### The biaxial strain in the (0001) plane that brings TiSnS4 (P-3m1) to a chosen volume per atom

Which biaxial strain in the (0001) plane puts the volume per atom of TiSnS4 (P-3m1) at 20.42 Å³, allowing 0.03 Å³ either way? Runs with PBE+D3(BJ) in VASP 6.6.1 provide the answer. Runs were possible at a fixed set of values, namely 0, +0.8, +1.6 and +2.4 %.

The first run, at +0.8 %, gives 20.65 Å³. A known effect guides the next step: stretching a crystal usually gives it more volume. The value so far is too high. So the search moves to 0 %. That run gives 20.43 Å³. The value falls within the tolerance. With two runs, the search is complete.